This search concerns 10 crystals that contain hafnium, of which one with a minimum direct gap within 0.04 eV of 2.34 eV is to be found. Each candidate is evaluated separately in GPAW 26.7.0 with PBE0@PBE. Prior to these calculations, the structures had been relaxed using PBE+D3(BJ).

The table below lists the candidates together with their mean atomic mass, which is available beforehand.

\begin{tabular}{lr}
\hline
candidate & mean atomic mass (u) \\
\hline
HfSeS (P3m1) & 97 \\
ZrHf3Se4S4 (P3m1) & 89 \\
HfCl4 (P2/c) & 64 \\
ZrHfSe4 (P-3m1) & 98 \\
Zr2HfSe6 (R-3) & 93 \\
Hf5Se2S8 (P-3m1) & 87 \\
Hf3Se2S4 (C2/m) & 91 \\
ZrHf2S6 (R-3) & 71 \\
Hf4SeS7 (P3m1) & 85 \\
HfS2 (CdI2 type) & 81 \\
\hline
\end{tabular}

The choice of candidates is guided by earlier results for crystals that contain hafnium, in which a higher mean atomic mass mostly goes with a smaller minimum direct gap.

Starting with HfS2, a value of 3.47 eV was obtained. Since the value was above the target, Hf3Se2S4 was tried next, with a higher mean atomic mass of 91 u. The result was 2.35 eV. The target of 2.34 eV is thereby met within the tolerance, and this crystal is identified as the one sought.